The task is to locate the pressure for which the minimum direct gap of AlH3 (R-3c) equals 3.712 eV, with a tolerance of 0.040 eV. All runs use HSE06@PBE in GPAW 26.7.0. For the relaxation of the structures, which was done first, PBE was used. Runs can be carried out at 0, 1.5, 3 and 4.5 GPa, and at no other settings.

For the first run, at 3 GPa, the value obtained is 3.946 eV.
Too high a value after one run leaves the direction open, so 4.5 GPa is tried next and gives 4.122 eV.
From a straight line through the latest two points, the target is expected at about 1.0 GPa. The next run therefore uses 1.5 GPa, the closest available setting, and yields 3.709 eV.
In total three runs were needed, as this result falls within the tolerance.